Selection among crystals of space group Amm2 by formation energy

Which of the 10 crystals of space group Amm2 has a formation energy of -2.60 eV/atom, to within 0.10 eV/atom? Calculations with r2SCAN in VASP 6.6.1 answer this, taking one candidate at a time.

Earlier calculations give the following values of volume per atom for the candidates.

| candidate | volume per atom (Å³) |
|---|---|
| ZrGeO3 | 14.2 |
| MgCo3O4 | 12.3 |
| ZrHfAl4O10 | 11.1 |
| HfPbO3 | 14.2 |
| CdCu4HgSn2Te8 | 30.3 |
| K3Ta2NbB2O12 | 13.2 |
| LiNi3Cu3Sn | 12.3 |
| Zr3Ru2MoSi3 | 16.1 |
| In4Ag3 | 21.8 |
| CsLuTi2O6 | 12.8 |

Earlier results for crystals of space group Amm2 show that those with a larger volume per atom mostly have a higher formation energy. This guides the choice of the next candidate.

1. The first candidate is CdCu4HgSn2Te8, with a formation energy of -0.23 eV/atom.
2. The result exceeds the target. The next candidate has a smaller volume per atom: In4Ag3 (21.8 Å³), giving 0.00 eV/atom.
3. The result for In4Ag3 moved away from the target, contrary to the rule of thumb, so the volume per atom does not determine the outcome alone. The search continues. Since the value lies above the target, ZrHfAl4O10 is chosen for its smaller volume per atom of 11.1 Å³. It yields -3.46 eV/atom.
4. The value is below the target, which calls for a larger volume per atom. ZrGeO3, at 14.2 Å³, gives -2.53 eV/atom.

The tolerance is met, and this crystal is the one looked for. The search took four runs.